# Search over biaxial strain in the (001) plane for a target minimum direct gap of GaIn2P3 (I-4m2)

The question addressed is at which biaxial strain in the (001) plane the minimum direct gap of GaIn2P3 (I-4m2) reaches 1.29 eV, within 0.01 eV. This is answered by r2SCAN calculations in VASP. For this question, results can be obtained at -3, -2, -1 and 0 % only.

A first run was made at 0 %, giving 1.22 eV. As the value from the first run, made at the edge of the available settings, was too low, only settings on one side are left to be considered. The run with -1 % gives 1.26 eV. A linear estimate from the last two runs places the target near -1.8 %. The closest available setting is -2 %, where 1.29 eV was obtained. The tolerance is met, so the search is ended here.